For TaAsO5 (Pnma) I look for the share of Ta replaced by Nb at which the lattice parameter b comes to 5.5513 Å, within 0.0010 Å, using SevenNet-0+D3(BJ) calculations in SevenNet 0.13.0. For this question I work with the settings 0, 25, 50, 75 and 100 % only, because those are the ones at which a run can be done.

At 0 % I obtain 5.5451 Å. My first run used a setting at one end of the range, and the value came out too low. That leaves settings on one side only, so I try 25 % next, which gives 5.5515 Å. That meets the target 5.5513 Å within the tolerance, and I stop. Interpolating between the runs, I would expect exactly 5.5513 Å at about 24.2 %.